For Cd2Co3Ni3C2 (P4mm), the biaxial strain in the (110) plane is to be found at which the volume per atom equals 11.45 Å³ within 0.01 Å³. To this end, a series of calculations is performed in VASP 6.6.1 with PBE. Runs were possible at 0, +0.5, +1 and +1.5 % only, and the discussion below is confined to these settings.

Beginning at 0 %, the first run returns 11.39 Å³. At +1 %, the calculation gives 11.51 Å³. This setting was selected because the preceding value was too low and because stretching a crystal usually gives it more volume.

The straight line defined by the last two results crosses the target at roughly +0.50 %. The run at +0.5 %, the nearest setting, gives 11.45 Å³. With this result, the target of 11.45 Å³ is met within the tolerance, and the search concludes after three runs.